We want to find the pressure that brings the mean nearest-neighbour distance of Hf2Ge (I4/mcm) to 2.724 Å, give or take 0.003 Å, using PBEsol in the unnamed plane-wave code. Runs can be done at 0, 3, 6 and 9 GPa, but not at any setting in between or beyond.

The first run, at 0 GPa, gives 2.745 Å.

The current result is too high. Given that pressure usually brings the atoms closer together, the setting 3 GPa is the sensible next step, and it yields 2.726 Å. That falls close enough to 2.724 Å, and the search is done.